For MgZn2SnO4 (C2/m), which pressure brings the mean nearest-neighbour distance to 2.088 Å, give or take 0.002 Å? We find out by running r2SCAN in VASP. Only the settings 0, 4, 8 and 12 GPa can actually be computed here.

At 0 GPa, the first result is 2.118 Å. We are too high at the moment. Recall that pressure usually brings the atoms closer together. Following that, we try 4 GPa next, which gives 2.105 Å. Going by a straight line through the two latest runs, the target sits at about 9.2 GPa. We run at 8 GPa and obtain 2.089 Å. This lands close enough to 2.088 Å, and we stop.